Finding the biaxial strain in the (0001) plane that gives Nb3MoN4 (P-6m2) the wanted density

Calculations with PBEsol in SIESTA were used to determine the biaxial strain in the (0001) plane for which Nb3MoN4 (P-6m2) reaches a density of 8.50 g/cm³, within 0.01 g/cm³. Calculations are available only at 0, +0.5, +1 and +1.5 %, so the answer is limited to these settings.

The first run, at +0.5 %, gives 8.56 g/cm³.
So far the result is too high. Because stretching a crystal usually lowers its density, the search continued with +1.5 % and obtained 8.44 g/cm³.
A straight line through the last two runs reaches the target at about +1.00 %. The nearest available setting is +1 %, which gives 8.50 g/cm³.
That is close enough to the target, 8.50 g/cm³, and the search stops here after three runs.